The task is to find the strain along [0001] under uniaxial stress that gives CdSnPb2Se4 (R3m) a minimum direct gap of 0.631 eV, to within 0.008 eV. The minimum direct gap is calculated with HSE06 in the unnamed plane-wave code. Only the settings -1.6, -0.8, 0, +0.8 and +1.6 % can be computed.

The search starts at 0 %, where the value is 0.658 eV. With the value above the target, a probe at -1.6 % follows. It returns 0.611 eV. A linear estimate from the last two runs puts the target near -0.92 %. We run at -0.8 %, the closest available setting, and obtain 0.633 eV. This value is close enough to the target of 0.631 eV. No further run is needed.